### Finding the strain along the line at right angles to a shortest lattice vector under uniaxial stress that gives InB2N3 (single layer) a chosen band gap

Suppose we need the band gap of InB2N3 (single layer) to be 4.37 eV, to within 0.01 eV. At which strain along the line at right angles to a shortest lattice vector under uniaxial stress does that happen? Calculations with HSE06 in VASP can tell us. As a preparation step, all crystal structures were relaxed with LDA. You cannot pick any value you like here. Runs are possible at 0, +0.75, +1.5 and +3 %, and at no other settings.

As a first run, we take 0 %. This gives 4.40 eV.

The first run already used a setting at the end of the range, and its value came out too high. That leaves only the settings on one side of it, so the next run uses +1.5 %. It gives 4.34 eV.

From the last two runs, a linear estimate puts the target at roughly +0.75 %. We take +0.75 %, the nearest available setting, and obtain 4.37 eV.

That is within the tolerance of the target, so the search is finished.